Calculations with PET-OMAD-S, run in UPET, are used here to find the biaxial strain in the (001) plane that brings the in-plane stress of ZrTiTa2N4 (Pmm2) to 10.26 GPa within 1.00 GPa. Runs are possible at -2, -1, +1 and +2 %, and at no other settings.

The first run, at +1 %, gives 5.48 GPa. It is well established that more stretching needs more tensile stress. Given that the current value is too low, +2 % is the natural next choice, and it yields 10.65 GPa. This run at +2 % gives 10.65 GPa, close enough to 10.26 GPa. The search took two runs. Interpolated between the calculated points, the setting for exactly 10.26 GPa comes to about +1.92 %.